**Search over biaxial strain in the (001) plane for a target volume per atom of GaBP2 (P-4m2)**

It is to be determined at which biaxial strain in the (001) plane the volume per atom of GaBP2 (P-4m2) is 15.38 Å³, with a tolerance of 0.03 Å³. PET-MAD-S 1.6 calculations in UPET are used for this. Only the settings -3, -2, -1 and 0 % are available for the runs.

A first run was made at -3 %, giving 14.94 Å³. The value obtained so far is too low. Since stretching a crystal usually gives it more volume, the next run is made with -1 %, which gives 15.37 Å³. This agrees with the target of 15.38 Å³ within the tolerance. The search is therefore completed, after two runs.